This section traces a search for the biaxial strain in the (001) plane at which the minimum direct gap of In2O3 (Ia-3) equals 1.707 eV, within 0.004 eV, based on r2SCAN calculations performed in VASP 6.6.1. No settings other than -3, -2, -1 and 0 % were considered in the runs.

Starting at 0 %, the result is 1.627 eV. A value that is too low at the very end of the range leaves only one direction open. The search accordingly moves to -1 %, where the result is 1.667 eV. Fitting a straight line to the last two results gives an estimate of about -2.0 %. The nearest available choice is -2 %, where the calculation returns 1.694 eV. The direction was correct, though the step was not large enough. At -3 %, further on, the value is 1.709 eV. The value falls within the tolerance, and the search stops here, having used four runs.